This section determines, by PBEsol calculations in VASP, the thickness of a hydrogen-capped film with (110) faces for which the electron affinity of Sn (diamond) is 3.84 eV, within 0.03 eV. Runs are restricted to the settings 4.6, 6.9, 9.3 and 11.6 Å.

At 9.3 Å, the first run yields 3.98 eV. The value lies above the target. To establish the direction, a second run is made at 4.6 Å, with the result 3.56 eV. Since the target falls between the values at 4.6 Å and 9.3 Å, a run is made at 6.9 Å, which lies between these settings. It yields 3.84 eV. This satisfies the tolerance. In total the search comprised three runs.